Using PBE in VASP, we calculate the bulk modulus of 15 crystals that contain fluorine one by one until one comes within 3.00 GPa of 67.64 GPa.

Here is the volume per atom of each candidate, taken from earlier calculations.

| candidate | volume per atom (Å³) |
|---|---|
| CsAgF2 (P4/mmm) | 22.528 |
| CsRbClF (P4mm) | 35.651 |
| CsNaF2 (P4/mmm) | 22.924 |
| BaLiGaF6 (P312) | 15.256 |
| Cs2IF (R-3m) | 41.859 |
| BaPbF4 (R-3m) | 19.278 |
| CsRbCd2F6 (Fm-3m) | 18.627 |
| BaNaGaF6 (P312) | 16.819 |
| RbKZn2F6 (Fm-3m) | 14.425 |
| CsLaNF (R3m) | 23.068 |
| Sr3PbF8 (Pm-3m) | 17.089 |
| Rb2SnF6 (P-3m1) | 18.231 |
| FeCoF4 (Cmmm) | 12.203 |
| Ca3PF3 (Pm-3m) | 21.293 |
| ZrVF6 (Fm-3m) | 17.180 |

Earlier results for crystals that contain fluorine show that those with a larger volume per atom mostly have a lower bulk modulus. We use that to pick the next candidate.

1. Our first calculation is for BaNaGaF6. The result is 47.55 GPa.
2. Too low, so the next candidate should have a smaller volume per atom. We take FeCoF4 (12.203 Å³) and get 102.28 GPa.
3. Drawing a straight line through the last two points, the target should be near a volume per atom of 15.125 Å³. We take BaLiGaF6 (15.256 Å³), the nearest one left, and get 49.57 GPa.
4. A straight line through the last two results puts the target at a volume per atom of about 14.209 Å³. Of the candidates left, RbKZn2F6 comes nearest (14.425 Å³), and it gives 69.87 GPa.

The result falls inside the tolerance, so this crystal is the one we were after.